**Choosing the share of S replaced by Se for a desired band gap in HfS2 (CdI2 type)**

The band gap of HfS2 (CdI2 type) depends on the share of S replaced by Se, and the task is to find the setting at which it equals 0.717 eV within 0.030 eV. All calculations use PBE+D3(BJ) in the unnamed plane-wave code. Runs can be carried out only at 0, 12.5, 50, 75 and 100 %, so the answer has to be found among these settings.

Starting at 75 %, the calculation returns 0.338 eV. The value lies below the target. Since one run alone does not indicate the direction to take, a second calculation is done at 12.5 %, which gives 0.715 eV. This is within the tolerance, and the search ends here after two runs.